Adjusting biaxial strain in the (0001) plane to reach a target mean nearest-neighbour distance in CdCl2 (R-3m)

For CdCl2 (R-3m), the biaxial strain in the (0001) plane is sought at which the mean nearest-neighbour distance equals 2.649 Å to within 0.001 Å. The calculations employ PBE+D3(BJ) and were run in CP2K. Calculations can be carried out only at the following settings: -1.2, 0, +1.2 and +2.4 %.

The initial run was made at 0 % and produced 2.657 Å. Because stretching a crystal usually moves its atoms apart, a value that is too high indicates which side of the range to pursue. The run at -1.2 % was chosen on that basis and yields 2.648 Å. The search is therefore complete: -1.2 % gives 2.648 Å, which meets the target. If the runs are interpolated, 2.649 Å exactly is expected at approximately -1.07 %.